Density of La2AlRuO6 (P4/mmm) as a function of pressure

At what pressure does the density of La2AlRuO6 (P4/mmm) come to 7.673 g/cm³, to within 0.030 g/cm³? I looked for it with SevenNet-l3i5, run in SevenNet 0.13.0. The runs are limited to 0, 5, 10 and 20 GPa.

I started at 0 GPa. That gives 6.992 g/cm³.

The current value is too low. The relevant fact here is that pressure raises the density. Following it, the next setting is 10 GPa. That run gives 7.349 g/cm³.

From the last two runs, a linear estimate gives about 19.1 GPa. The closest available choice is 20 GPa. The result there is 7.681 g/cm³.

That is close enough to the target of 7.673 g/cm³, and I stopped there.